This search uses PBE in FLEUR to find out at which biaxial strain in the (0001) plane the minimum direct gap of ScInN2 (R-3m) comes to 2.33 eV, within 0.02 eV. Before these calculations, the crystal structures were relaxed with PBEsol. Runs can be done only at -0.75, 0, +0.75 and +1.5 %, and at no other settings.

First up is 0 %, giving 2.58 eV.

That is above the target, and a single run does not show which way to move, so a second run is made at -0.75 %. It gives 2.65 eV.

Wrong direction. The next run goes to the other side, to +0.75 %, and gives 2.46 eV.

By a linear estimate from the last two points, the target sits at about +1.78 %. The run at +1.5 %, the closest available, gives 2.33 eV.

This result is within tolerance, and the search is done.